We look for the pressure that brings the minimum optical phonon frequency of SnS2 (CdI2 type) to 217.20 cm⁻¹, allowing a deviation of 1.00 cm⁻¹. Each run uses PET-OMat-S+D3(BJ) in UPET. Runs are possible at 0, 1.5, 3, 4.5 and 6 GPa and at no other setting.

The search begins with a run at 1.5 GPa, which gives 206.36 cm⁻¹. This is too low, and a single run does not show which way to go, so a second run is made at 0 GPa. It gives 199.80 cm⁻¹.

From a straight line through the two latest points, the target should be near 4.0 GPa. At 4.5 GPa, the nearest possible setting, we get 217.00 cm⁻¹. This is within the tolerance of the target, so the search ends here.

Here are all the runs in the sequence in which they were done.

\begin{tabular}{lr}
\hline
pressure (GPa) & min. optical phonon at Γ (cm⁻¹) \\
\hline
1.5 & 206.36 \\
0 & 199.80 \\
4.5 & 217.00 \\
\hline
\end{tabular}